The target is a volume per atom of 14.911 Å³ for Ga2PN (P-4m2), within 0.040 Å³. To find the pressure that gives it, runs with r2SCAN+rVV10 in the unnamed code were made. Calculations can only be run at 0, 2, 4 and 8 GPa.

The search begins at 0 GPa, which gives 15.340 Å³.

It is known that pressure lowers the volume per atom. As the current value is too high, the next setting is 2 GPa, and it gives 15.107 Å³.

From a linear estimate through the last two runs, the target lies at about 3.7 GPa. The closest setting, 4 GPa, gives 14.891 Å³.

This lies within the tolerance, and the search ends here.